### Which of the crystals of space group C2/m that contain oxygen has the wanted longitudinal speed of sound

The aim is to find, among 12 crystals of space group C2/m that contain oxygen, one whose longitudinal speed of sound comes to 7.478 km/s, within 0.100 km/s. I ran MACE-MPA-0 in MACE for one candidate at a time.

Earlier calculations give the volume per atom for all candidates. I list them below.

| candidate | volume per atom (Å³) |
|---|---|
| Na2CrInO4 | 11.93 |
| BaMg2Hg3O6 | 16.87 |
| LaMg2NbO6 | 13.90 |
| LuYO3 | 13.30 |
| MgCd6O7 | 13.06 |
| Ba2TaBiO6 | 16.32 |
| Mg4SiGeO8 | 10.35 |
| ZnAg2SnO4 | 14.21 |
| ZnSiO3 | 9.89 |
| In2Ag3BiO6 | 16.53 |
| Y2InCu3O6 | 15.46 |
| MgZn2CdSi2O8 | 10.58 |

In my earlier results for crystals of space group C2/m that contain oxygen, those with a larger volume per atom mostly have a lower longitudinal speed of sound. I used this to guide the choice, but only within crystals of space group C2/m that contain oxygen.

For the first candidate, Ba2TaBiO6, I obtained 4.863 km/s. The result was below the target, so the next run was Na2CrInO4, with its smaller volume per atom of 11.93 Å³. It gave 6.141 km/s. Too low. I picked Mg4SiGeO8 next, with a smaller volume per atom of 10.35 Å³, and obtained 8.193 km/s. Following a straight line through the last two results leads to a volume per atom of about 10.90 Å³. I ran MgZn2CdSi2O8, the nearest remaining candidate at 10.58 Å³, and obtained 7.047 km/s. After four runs, I stopped the search without a match. Judging from the results so far and the rule that guided the search, the wanted crystal should have a volume per atom between 10.35 Å³ and 10.58 Å³, but none of the untried candidates lies in that range. The closest result was that of MgZn2CdSi2O8, at 7.047 km/s.